# Target density of states near the Fermi level: candidates among films with (001) faces

Among 13 films with (001) faces, we look for a density of states near the Fermi level of 0.27 states/eV per atom within 0.03 states/eV per atom, calculating one candidate after another with r2SCAN in GPAW 26.7.0. The table lists the mean nearest-neighbour distance for each candidate, taken from earlier calculations.

| candidate | crystal structure | film | mean nearest-neighbour distance (Å) |
|---|---|---|---|
| RuAs(001) | Pnma | 9.5 Å | 2.4442 |
| Zr(001) | fcc | 8.9 Å | 3.0856 |
| RhTe2(001) | Pa-3 | 9.6 Å | 2.6229 |
| TaC(001) | rock salt | 8.9 Å | 2.1290 |
| Al(001) | fcc | 6.0 Å | 2.8196 |
| Cu(001) | fcc | 7.3 Å | 2.5062 |
| TaNb2Al9(001) | Immm | 11.5 Å | 2.6955 |
| ZrN(001) | rock salt | 6.8 Å | 2.2257 |
| Sr2CuO4(001) | I4/mmm | 12.2 Å | 2.0972 |
| MoB(001) | Cmcm | 6.1 Å | 2.0286 |
| PdPtAs4(001) | P2_1/c | 9.0 Å | 2.4387 |
| YC2(001) | I4/mmm | 12.3 Å | 1.6584 |
| Mo(001) | bcc | 11.0 Å | 2.6694 |

For films with (001) faces, earlier results link a larger mean nearest-neighbour distance to a higher density of states near the Fermi level in most cases. Candidates are picked with this in mind.

1. Starting with Mo(001), we obtain 0.91 states/eV per atom.
2. This is too high, so the next candidate has a smaller mean nearest-neighbour distance: Sr2CuO4(001), with 2.0972 Å. It gives 0.37 states/eV per atom.
3. A straight line through the last two results puts the target at a mean nearest-neighbour distance of about 1.9912 Å. Of the remaining candidates, MoB(001) comes nearest (2.0286 Å), and it gives 0.63 states/eV per atom.
4. MoB(001) did not follow the expected trend: its result lies further from the target. Other factors besides the mean nearest-neighbour distance matter, and the search continues. Since the value is above the target, we turn to YC2(001), with a smaller mean nearest-neighbour distance of 1.6584 Å. It returns 0.27 states/eV per atom.

That meets the target of 0.27 states/eV per atom within the tolerance. The search ends here, after four runs.